The question is which of 12 films with (110) faces that contain arsenic has an ionisation energy of 5.9 eV, within 0.1 eV. I calculated the ionisation energy with HSE06 in VASP 6.6.1, one candidate at a time. For the geometries, I used structures that had already been relaxed with r2SCAN, a different method. Earlier calculations give the following band gap for the candidates:

```
candidate	crystal structure	film	band gap (eV)
ScAsO4(110)	I4_1/amd	4.8 Å	5.21
Al7As5N2(110)	–	14 Å, N at the surface	0.55
AlAs(110)	zinc blende	8.0 Å	1.90
Al7As5P2(110)	–	14 Å, P at the surface	1.51
InAs(110)	zinc blende	17.2 Å	1.03
Al7Sb2As5(110)	–	14 Å, Sb at the surface	0.99
ZnSnAs2(110)	I-42d	10.3 Å	0.92
BSi2As(110)	I-42d	3.6 Å	0.73
In2SbAs(110)	I-42d	11.2 Å	1.18
NiAsO4(110)	I4_1md	13.2 Å	1.27
TiRhAs(110)	half-Heusler	6.2 Å	0.29
CdGeAs2(110)	I-42d	8.6 Å	1.24
```

What helps here is that, in earlier results for films with (110) faces that contain arsenic, a larger band gap has mostly come with a higher ionisation energy. So the band gap can guide which one to check. Starting with In2SbAs(110), the calculated ionisation energy is 5.0 eV. That's below the target. Next is AlAs(110), whose band gap is larger at 1.90 eV, and it gives 5.9 eV. This one meets the target of 5.9 eV, so the search ends here after two runs.